This section finds the pressure that gives GaInSeS (P-6m2) a mean nearest-neighbour distance of 2.4658 Å, within 0.0030 Å. All runs used PBE+D3(BJ) as implemented in VASP. Only 0, 2, 4 and 6 GPa are available as settings for the runs.

We started at 0 GPa. This gives 2.5094 Å. The current result is too high. Because pressure usually brings the atoms closer together, the search moved to 2 GPa, which gave 2.4894 Å. A straight line through the last two runs points to about 4.4 GPa. The run at 4 GPa, the nearest setting, gives 2.4725 Å. The value moved toward the target but did not reach it. The next run, at 6 GPa, gives 2.4577 Å. 4 GPa and 6 GPa are adjacent settings, and the target of 2.4658 Å falls between their results. Neither result lies within the tolerance. The search therefore ends without a match. The nearest result is 2.4725 Å, from 4 GPa. By linear interpolation, the target would be reached near 4.9 GPa.

All runs described above are collected in the following table, in order.

| pressure (GPa) | mean nearest-neighbour distance (Å) |
|---|---|
| 0 | 2.5094 |
| 2 | 2.4894 |
| 4 | 2.4725 |
| 6 | 2.4577 |